## Finding the thickness of a film with (11-20) faces at which AlWN2 (P3m1) reaches a target mean nearest-neighbour distance

In this protocol the thickness of a film with (11-20) faces is varied until the mean nearest-neighbour distance of AlWN2 (P3m1), calculated with PET-OMat-S in UPET, matches 1.8920 Å within 0.0003 Å. Within the present set of calculations, the setting can take only the values 4.5, 6, 7.5 and 9 Å, and values in between are not accessible.

A first calculation at 4.5 Å gives a value of 1.8731 Å. The extreme setting used in the first run produced a value that was too low, which leaves only one side of the range open. The run with 7.5 Å follows and gives 1.8920 Å. The result therefore agrees with the target of 1.8920 Å within the tolerance, and no further runs are needed.